The task: find the biaxial strain in the (001) plane at which MnFeCoNi (Pmm2) has a volume per atom of 10.88 Å³, give or take 0.03 Å³. Each trial is a PET-OMat-S calculation run in UPET. Only the settings -1.6, -0.8, 0, +0.8 and +1.6 % are open to us, so we work with these.

We start at -1.6 %. The result is 10.44 Å³. With the result too low, we use a piece of physics: stretching a crystal usually gives it more volume. That puts the next setting at 0 %, and the calculation gives 10.72 Å³. Using a linear estimate through the last two points gives about +0.91 %. The nearest setting is +0.8 %, and there the value is 10.88 Å³. This meets the target of 10.88 Å³ within the tolerance, which took three runs in all.

The table below lists every run described above, in the order in which it was made.

| strain (%) | volume per atom (Å³) |
|---|---|
| -1.6 | 10.44 |
| 0 | 10.72 |
| 0.8 | 10.88 |